Finding the biaxial strain in the (0001) plane that gives TiSiC2 (R3m) the wanted Poisson's ratio

For TiSiC2 (R3m), I'm looking for the biaxial strain in the (0001) plane that gives a Poisson's ratio of 0.334 ± 0.002, using PBEsol in Quantum ESPRESSO. The runs are limited to the following settings: -0.75, 0, +0.75 and +1.5 %.

First run at 0 %: 0.348. Above target. To see which way to go, the next run is at -0.75 %, with 0.365. A straight line through the last two runs reaches the target at about +0.62 %. The nearest available setting is +0.75 %, which gives 0.333. Close enough to the target of 0.334. Done after three runs.

For reference, these are all the runs from this search, in the order they were carried out.

\begin{tabular}{lr}
\hline
strain (\%) & Poisson's ratio \\
\hline
0 & 0.348 \\
-0.75 & 0.365 \\
0.75 & 0.333 \\
\hline
\end{tabular}